For ZnSe (wurtzite), the pressure is sought at which the minimum optical phonon frequency equals 49.1 cm⁻¹ within a tolerance of 0.4 cm⁻¹. The calculations are done with PET-OMAD-S in UPET. Runs are possible at 0, 1, 2, 3 and 4 GPa, and at no intermediate or other setting.

At 4 GPa, the first calculation yields 46.1 cm⁻¹. The first run, at the extreme setting, gave a value that was too low, which leaves only one direction open. The run at 3 GPa comes next and yields 46.5 cm⁻¹.

Since the last step went the right way but fell short, the next run is at 1 GPa. It yields 52.0 cm⁻¹. Drawing a straight line through the last two points puts the target near 2.1 GPa. The next run is therefore made at 2 GPa, the nearest available setting, and gives 49.0 cm⁻¹. This result is acceptable within the tolerance, which ends the search.

A complete list of the runs, given in the order in which they were performed, is provided in the table below.

```
pressure (GPa),min. optical phonon at Γ (cm⁻¹)
4,46.1
3,46.5
1,52.0
2,49.0
```